Search among crystals that contain hydrogen for a target volume per atom

For 11 crystals that contain hydrogen, the question is which one has a volume per atom of 12.8 Å³ within 0.5 Å³. Runs use PBE with the unnamed code, one crystal at a time. Known values of mean atomic mass for all candidates:

| candidate | structure | mean atomic mass (u) |
|---|---|---|
| Zn8H | I-4m2 | 58 |
| Ti2H7 | Fm-3m | 11 |
| BaHf3H2 | I4/mmm | 112 |
| GaH | I4/mmm | 35 |
| Hf3H | Im-3m | 134 |
| Li3H8 | P-6m2 | 3 |
| TiH6 | Fm-3m | 8 |
| Be3H | Cu3Au type | 7 |
| Tl2Sn2H5 | R-3m | 72 |
| ZrH | P4_2/mmc | 46 |
| CoTeH | P6_3/mmc | 63 |

Among crystals that contain hydrogen, a higher mean atomic mass has mostly gone with a larger volume per atom in earlier results. The choice of the next candidate relies on this, within crystals that contain hydrogen only.

Starting with Hf3H, the calculated volume per atom is 19.7 Å³.

The result exceeds the target. Next is Tl2Sn2H5, whose mean atomic mass is lower at 72 u, and it gives 18.1 Å³.

This is too high, so a crystal with a lower mean atomic mass is next: GaH, with 35 u. It gives 11.8 Å³.

By linear estimate from the last two results, the target lies near a mean atomic mass of 41 u. The closest remaining candidate, ZrH at 46 u, gives 13.1 Å³.

With 13.1 Å³, ZrH meets the target of 12.8 Å³.